At which biaxial strain in the (001) plane does SiGe (Pmm2) reach a mean nearest-neighbour distance of 2.4200 Å, within 0.0020 Å? I worked this out with PET-OMat-S calculations in UPET 0.3.1. Runs are possible at 0, +0.8, +1.6 and +2.4 % and at no setting in between.

The first run, at 0 %, gave 2.4008 Å. With the current value too low, and given that stretching a crystal usually moves its atoms apart, the sensible next step was +1.6 %. It produced 2.4165 Å. Moving further in the same direction, to +2.4 %, gave 2.4243 Å. Neither of the adjacent settings +1.6 % and +2.4 % gets within the tolerance, although 2.4200 Å lies between what they give. The best of them is +1.6 %, with 2.4165 Å. By linear interpolation the target would be reached at about +1.96 %, which is not one of the available settings.